The task is to find the biaxial strain in the (0001) plane at which the band gap of BN (P6_3/mmc) reaches 3.34 eV, within 0.02 eV. Calculations with PBE in GPAW 26.7.0 answer it. The geometries were not relaxed in these runs. They had been relaxed with rev-vdW-DF2 before. Only -2, -1, 0, +1 and +2 % can be used. Other settings are not available for runs.

At 0 %, the first calculation gives 3.42 eV. Too high so far. To find the direction, the next run is at −2 %. The result is 3.59 eV. The last two runs define a straight line. It meets the target near +0.9 %. The run is made at +1 %, the nearest setting, and gives 3.35 eV. That is close enough to 3.34 eV. No further runs are needed.